**Determination of the thickness of a film with (100) faces that sets the mean nearest-neighbour distance of VO2 (P4_2/mnm)**

Calculations with PET-OMat-S in UPET determine which thickness of a film with (100) faces brings the mean nearest-neighbour distance of VO2 (P4_2/mnm) to 1.868 Å, within 0.002 Å. The settings at which a run can be performed are 4.5, 6.8, 9.1 and 11.3 Å, and no intermediate values are available.

The first run, at 4.5 Å, gives 1.841 Å.
Because the starting setting lies at the edge of the range and its result is too low, the remaining settings all lie on one side. Of these, 9.1 Å is run next and yields 1.869 Å.
That lies within the tolerance, so no further run is needed. Total: two runs.